Task: find the biaxial strain in the (100) plane at which YSc2In2N5 (Immm) has a mean nearest-neighbour distance of 2.2799 Å (tolerance 0.0010 Å). Method: PBEsol, in VASP. The admissible settings are -2, -1, 0, +1 and +2 %, and no others.

Run 1 (0 %): 2.2757 Å. Result so far: too low. Known relation: stretching a crystal usually moves its atoms apart. Next setting accordingly: +1 %. Value: 2.2803 Å. That meets the target of 2.2799 Å within the tolerance, so no further run is needed.